The task is to find the pressure at which the density of InAuCl4 (C2/m) reaches 5.132 g/cm³, within 0.030 g/cm³, using PET-OMat-S+D3(BJ) calculations in UPET. Runs are possible at 0, 0.5, 1 and 2 GPa only, so the answer has to be one of these settings.

The first run, at 0.5 GPa, gives 4.978 g/cm³.

So far the result is too low, and because pressure raises the density, the search moves to 1 GPa. There the calculation gives 5.120 g/cm³. Here the target of 5.132 g/cm³ is met within the tolerance, after two runs in total.